Search for a target electron affinity among films that contain cadmium

This section identifies which of 12 films that contain cadmium has an electron affinity of 3.437 eV, within 0.070 eV. The electron affinity is calculated for one candidate at a time with r2SCAN in VASP. The crystal structures were relaxed beforehand with PBEsol. Earlier calculations give the band gap of each candidate, as listed in the following table.

| candidate | crystal structure | film | band gap (eV) |
|---|---|---|---|
| Zn3CdHgSe5(100) | Imm2 | 8.2 Å | 1.6 |
| Mg2CdO3(100) | C2/m | 19.8 Å | 2.3 |
| CdHgTeS(11-20) | R3m | 8.7 Å | 1.2 |
| ZnCd3Ge4N8(010) | – | 14 Å, Zn at the surface | 1.4 |
| Cd2As2SeO6(110) | – | 11 Å, Se at the surface | 2.1 |
| CdAs(010) | – | 8 Å, As at the surface | 1.0 |
| Zn3Cd2SeS4(11-20) | R3m | 4.0 Å | 2.8 |
| CdCu2GeSe4(100) | I-42m | 5.7 Å | 1.0 |
| MgCdTeS(11-20) | R3m | 6.5 Å | 2.4 |
| MgCdSeS(11-20) | R3m | 8.3 Å | 2.7 |
| CdTe(110) | zinc blende | 4.6 Å | 2.4 |
| Na2CdSnS4(001) | I-42m | 16.4 Å | 0.9 |

Among films that contain cadmium, a larger band gap has in earlier results mostly gone together with a smaller electron affinity, and the selection follows this relation.

The first candidate is Zn3CdHgSe5(100), with an electron affinity of 4.091 eV. Since the result is too high, Cd2As2SeO6(110) is chosen next for its larger band gap (2.1 eV). Its calculation yields 4.569 eV. The calculation for Cd2As2SeO6(110) contradicts the rule of thumb, moving the result away from the target. Other factors besides the band gap play a role, and the search continues. As the result exceeds the target, the next candidate has a larger band gap. This is Zn3Cd2SeS4(11-20), at 2.8 eV, which gives 3.443 eV. This crystal thus meets the target of 3.437 eV within the tolerance and ends the search after three runs.